**Finding the thickness of a film with (11-20) faces that gives ThCd2 (P6/mmm) a wanted mean nearest-neighbour distance**

The task: find the thickness of a film with (11-20) faces at which ThCd2 (P6/mmm) has a mean nearest-neighbour distance of 3.0604 Å, to within 0.0009 Å. Each run is a PET-MAD-S 1.6 calculation in UPET 0.3.1. Keep in mind that runs can be done at 7.5, 10, 12.6 and 15.1 Å and nowhere in between.

We start at 12.6 Å and get 3.0564 Å. The result lies below the target. A second run at 15.1 Å shows which way to go: it gives 3.0551 Å.

The value moved the wrong way. On the other side, at 7.5 Å, it is 3.0730 Å. Since the target falls between the runs at 7.5 Å and 12.6 Å, the next run is at 10 Å, in between: 3.0607 Å. That is close enough to 3.0604 Å, so we stop.